# Matching a target mean nearest-neighbour distance within a set of crystals that contain germanium

Which of 9 crystals that contain germanium has a mean nearest-neighbour distance of 2.842 Å, within 0.040 Å? To find out, we calculate the mean nearest-neighbour distance for one candidate after another with r2SCAN in VASP.

Each candidate's mean atomic mass is known in advance, as shown in the following table.

```
candidate       structure  mean atomic mass (u)
Si3Ge2Sn             P3m1                 58.04
ZrHf2GeO8            Cmmm                 54.07
Hf3SiGe2N8             Pm                 58.63
GeSnTeSe             Pmm2                 99.48
Mo3Ge            P6_3/mmc                 90.12
ZrSi2GeO8              P3                 29.00
Mn3CrCo4Ge4          C2/m                 61.92
Zr4GeBi7               Pm                158.37
MgInGe       half-Heusler                 70.58
```

The choice is guided by a pattern seen in earlier results for crystals that contain germanium: a higher mean atomic mass mostly comes with a larger mean nearest-neighbour distance.

The first candidate is ZrSi2GeO8, and its mean nearest-neighbour distance comes out as 1.653 Å.

Below target. The next choice is GeSnTeSe, with a higher mean atomic mass of 99.48 u. Its result is 2.822 Å.

With this result the search is complete, as this crystal is the one we set out to find.